Task: find the biaxial strain in the (0001) plane at which SiC (P6_3mc) has a band gap of 1.98 eV, within 0.02 eV. The runs use PBE in FLEUR. Before these calculations, the structures were relaxed with PBEsol. The available settings are 0, +1.5, +3 and +4.5 %, and no others.

First run: 0 %. Result: 2.23 eV. The first run sat at an end of the range. Its value was too high. So only the settings on one side are left. We try +3 % next and get 1.99 eV. This is within the tolerance. The search ends.